Search over thickness of a film with (100) faces for a chosen ionisation energy of Al4GaAs5 (I-4)

Goal: an ionisation energy of 4.932 eV for Al4GaAs5 (I-4), within 0.010 eV, by adjusting the thickness of a film with (100) faces. All runs use PBEsol in GPAW. Calculations can be run at 4.5, 9, 13.5 and 18 Å, but not at values in between or beyond these.

At 13.5 Å, the first calculation yields 4.951 eV. This is too high. To learn which way to move, I run a second point at 9 Å, which gives 4.926 eV. With that, the target is met and no further runs are needed.